For Hf3CN2 (P2_1/m), we seek the share of Hf replaced by Zr at which the lattice parameter c equals 7.90 Å within 0.01 Å, using PBEsol calculations in VASP 6.6.1. For reference, the available settings are 0, 33.3, 50, 83.3 and 100 %, and no others.

At 33.3 %, the first calculation yields 7.88 Å.

The first value falls short of the target. A second run at 0 % shows the direction of change and gives 7.84 Å.

A linear estimate from the last two runs puts the target near 50 %. The closest setting that can be used is 50 %, and it gives 7.90 Å.

This lies within the tolerance, so the search ends after three runs.